Search for a given ionisation energy among films that contain magnesium

The target is an ionisation energy of 6.107 eV, within 0.100 eV, among 13 films that contain magnesium. Each candidate is calculated in turn with PBE, using GPAW 26.7.0.

Each candidate's band gap, taken from earlier calculations, is shown in the following table.

```
candidate           crystal structure                     film  band gap (eV)
MgSnN2(11-20)                    P3m1                    6.9 Å          0.432
MgZn2O3(010)                        –  15 Å, Zn at the surface          1.588
CaMgH4(001)                    P2_1/m                   12.0 Å          2.770
KMgSb(100)                     P4/nmm                    9.7 Å          0.973
MgCdO2(110)                    P4/mmm                   11.5 Å          0.372
MgSe(110)                 zinc blende                    6.3 Å          2.566
Mg5ZnO6(10-10)                   P31m                    5.0 Å          2.484
Mg3Zn4Cd2O9(010)                    –  15 Å, Cd at the surface          0.890
CsMgCl3(11-20)               P6_3/mmc                   11.2 Å          4.569
NaMgAs(001)                    P4/nmm                   21.6 Å          0.983
MgZnF4(100)                      Cmmm                   16.8 Å          4.305
Mg3Te2Se(10-10)                P6_3mc                    3.9 Å          2.656
Mg2Zn8Se5S5(11-20)                  –   8 Å, Se at the surface          2.433
```

The choice is guided by earlier results for films that contain magnesium: those with a larger band gap mostly have a higher ionisation energy. A first calculation, for MgSnN2(11-20), yields 5.151 eV. The value is below the target. A candidate with a larger band gap, MgZn2O3(010) at 1.588 eV, gives 6.097 eV. That value meets the target of 6.107 eV, so this crystal is the one looked for.